## Tuning the density of states near the Fermi level of Cu2Ir2W3Mo (Pm) by biaxial strain in the (010) plane

At which biaxial strain in the (010) plane does the density of states near the Fermi level of Cu2Ir2W3Mo (Pm) come to 0.650 states/eV per atom, within 0.005 states/eV per atom? We answer this with calculations using r2SCAN in VASP. Calculations were possible only at -3, -1.5, 0, +1.5 and +3 %.

Starting with 0 %, we get 0.667 states/eV per atom.

That is too high, and one run does not tell us which way to go, so a second run follows at −3 %. It gives 0.636 states/eV per atom.

Going by a straight line through the last two runs, the target lies at about −1.6 %. So the next run is at −1.5 %, the nearest possible setting, which gives 0.648 states/eV per atom.

Since the result now agrees with the target within the tolerance, no further runs are needed.